## Finding the biaxial strain in the (111) plane that gives MgTe2 (Pa-3) a chosen band gap

For MgTe2 (Pa-3), we search for the biaxial strain in the (111) plane that gives a band gap of 1.098 eV within 0.005 eV. The calculations use PBE in VASP 6.6.1. Calculations are possible at -1.5, -0.75, 0, +0.75 and +1.5 % and at no intermediate or further settings.

A first calculation at +0.75 % gives 1.143 eV. Since the result is too high and one run does not fix the direction, a second run follows at +1.5 %. It gives 1.164 eV. A linear estimate from the last two runs places the target near -0.86 %. We run at -0.75 %, the closest setting available, and obtain 1.100 eV. With this value inside the tolerance, no further run is needed.